# Finding a wanted bulk modulus within crystals that contain copper

Which of 8 crystals that contain copper has a bulk modulus of 35 GPa, within 4 GPa? To answer this, r2SCAN+D4 calculations in the unnamed code were run for one candidate at a time. For reference, the candidates' mean nearest-neighbour distances from earlier calculations were as follows.

| candidate | mean nearest-neighbour distance (Å) |
|---|---|
| GaInCu2O4 (P-6m2) | 1.90 |
| InCuSe2 (P6_3/mmc) | 2.36 |
| CuInS2 (P6_3/mmc) | 2.24 |
| CuBr (zinc blende) | 2.44 |
| CuAgBr2 (P-4m2) | 2.50 |
| CuAg3Br4 (P-43m) | 2.53 |
| InCuO2 (P6_3/mmc) | 1.91 |
| Cu3AgBr4 (P-43m) | 2.48 |

Earlier data on crystals that contain copper linked a larger mean nearest-neighbour distance with a lower bulk modulus in most cases. This relation, limited to crystals that contain copper, directed the search.

1. For CuBr, the first candidate, the result was 52 GPa.
2. Too high. A larger mean nearest-neighbour distance was sought, and CuAgBr2, at 2.50 Å, gave 41 GPa.
3. A linear estimate from the last two results placed the target near a mean nearest-neighbour distance of 2.53 Å. The closest candidate left was CuAg3Br4, at 2.53 Å, which gave 38 GPa.

This crystal met the target, so the search stopped here.